**TaSbCl8 (Cmmm): pressure required for a given density**

For TaSbCl8 (Cmmm), which pressure gives a density of 3.87 g/cm³ within 0.02 g/cm³? Calculations with optB88-vdW in CP2K decide. Only the settings 0, 0.5, 1, 1.5 and 2 GPa are available for calculation.

The first run is at 1.5 GPa and gives 3.82 g/cm³. Result so far: too low. Known relation: pressure raises the density. Next setting accordingly: 2 GPa. Value: 3.88 g/cm³. The target is 3.87 g/cm³, and this result is within the tolerance. Total: two runs. Interpolation between the runs places exactly 3.87 g/cm³ at about 1.917 GPa.